At which biaxial strain in the (001) plane does the mean nearest-neighbour distance of Al2WMo (C2/m) come to 2.718 Å, within 0.002 Å? Calculations with PET-MAD-S 1.6 in UPET give the answer. Results can be looked up for the settings -2, -1, 0, +1 and +2 %, but not for any intermediate setting.

At 0 %, the first run gives 2.695 Å.

The value so far is too low. Since stretching a crystal usually moves its atoms apart, the next run moves to +2 %, which gives 2.718 Å. This is within the tolerance, so the search stops here.